Calculations with PET-OMat-S in UPET were run to find the biaxial strain in the (11-20) plane that brought the volume per atom of InCo3SnS2 (R-3m) to 15.71 Å³ within 0.05 Å³. The calculations could be set up at -1.5, 0, +1.5 and +3 % and at no other settings.

Run one was done at +1.5 % and gave 16.07 Å³. It was known that stretching a crystal usually gives it more volume. As the current value was too high, the search moved to -1.5 %, which gave 15.42 Å³. A straight line through the last two runs reached the target at about -0.2 %. The nearest available setting was 0 %, which gave 15.73 Å³. The tolerance was met, and the search ended here.